We want to know at which biaxial strain in the (001) plane the mean nearest-neighbour distance of Sc6AlHgC2 (P4/mmm) comes to 2.3795 Å, give or take 0.0020 Å. The calculations were done with PBEsol in Quantum ESPRESSO. Keep in mind that we can run it at -2.25, -1.5, -0.75 and 0 %, and at no other setting.

The first setting tried was 0 %, and it gave 2.4186 Å.

Up to now the value is too high. It is known that stretching a crystal usually moves its atoms apart. Following that, the search moves on to -1.5 %, where the result is 2.3922 Å.

A straight line through the last two runs reaches the target at about -2.22 %. The nearest setting available is -2.25 %, which gave 2.3790 Å.

This result is close enough to 2.3795 Å, so no further runs are needed. The search took three runs in total.